At which strain along [11-20] under uniaxial stress does the volume per atom of MgTiO3 (R-3) come to 10.469 Å³, within 0.006 Å³? This was answered with PET-OMat-S calculations in UPET 0.3.1. Runs were possible only at -3, -2, -1 and 0 %.

The first run, at 0 %, gave 10.548 Å³. It is known that stretching a crystal usually gives it more volume. Because the current value was too high, -1 % was chosen next. It gave 10.506 Å³. A straight line through the two latest runs gave about -1.9 % for the target, so the next run was at -2 %, the closest available. It gave 10.466 Å³. That met the target of 10.469 Å³ within the tolerance, which closed the search.